Using PBEsol in VASP, we calculate the volume per atom of 12 crystals that contain magnesium one at a time until one comes to 12.857 Å³, within 0.500 Å³.

We already have the mean atomic mass for all candidates. These values are listed here.

| candidate | structure | mean atomic mass (u) |
|---|---|---|
| MgBeC4 | Cmmm | 13.56 |
| SrMgO2 | P4/mmm | 35.98 |
| MgNi2O4 | I4_1/a | 29.38 |
| MgIn2S4 | spinel | 54.60 |
| MgZnO2 | Pna2_1 | 30.42 |
| Mg6TeSe3S2 | Pm | 47.87 |
| Mg2SnO4 | P-3m1 | 33.05 |
| MgNb3 | Pm-3n | 75.76 |
| MgPb7S8 | P2/m | 108.20 |
| Mg3ZnS4 | P-43m | 33.32 |
| MgZnO2 | Fmm2 | 30.42 |
| CaMgCl4 | P4/mmm | 34.36 |

Among crystals that contain magnesium, a higher mean atomic mass has mostly gone together with a larger volume per atom in earlier results, and we use this to choose. We calculate MgZnO2 (Fmm2) first and obtain 11.858 Å³. Since this falls short, we choose a candidate with a higher mean atomic mass, namely CaMgCl4 (34.36 u). Its result is 22.463 Å³. The value exceeds the target, so we turn to a crystal with a lower mean atomic mass. For Mg2SnO4, at 33.05 u, the result is 12.025 Å³. The result lies below the target. We therefore move to Mg3ZnS4, with a higher mean atomic mass of 33.32 u, and obtain 21.678 Å³. It is worth recording where this search finishes. The bounds on the mean atomic mass are 33.05 u and 33.32 u, fixed by the results so far and by the guiding rule, and no untried crystal falls between them. The best we managed was 12.025 Å³, for Mg2SnO4, after four runs in total.